Reaching a target mean nearest-neighbour distance in BaSnCO (P3m1) by varying the pressure

Goal: a mean nearest-neighbour distance of 2.204 Å for BaSnCO (P3m1), within 0.001 Å, by choosing the pressure. Method: PBEsol, run in VASP 6.6.1. Only the settings 0, 1, 2, 3 and 4 GPa are open to us.

At 0 GPa, the first run yields 2.226 Å. At this point the value is too high. A known fact helps here: pressure usually brings the atoms closer together. It points the search toward 1 GPa. The value for 1 GPa is 2.218 Å. A linear estimate from the last two runs points to about 2.7 GPa. The closest setting we can use is 3 GPa. The result there is 2.204 Å. With 2.204 Å at 3 GPa, the target of 2.204 Å is met. The search ends after three runs.